The aim is to find the strain along [100] under uniaxial stress at which the band gap of BaH2 (Pnma) reaches 5.395 eV, within 0.010 eV. This is determined by calculations with GLLB-SC in GPAW. The calculations used structures previously relaxed with PBEsol. Runs can be performed at -2.4, -1.2, 0, +1.2 and +2.4 %, and at no other setting.

At 0 %, the first run yields 5.436 eV.

Being too high, and with the direction not yet known from one run, the result calls for a second run at −1.2 %. This gives 5.362 eV.

Neither −1.2 % nor 0 % gives a result within the tolerance of the target value, although the target of 5.395 eV lies between their results and no setting lies between them. The best available result is 5.362 eV, at −1.2 %. By linear interpolation, the target would be reached near −0.7 %.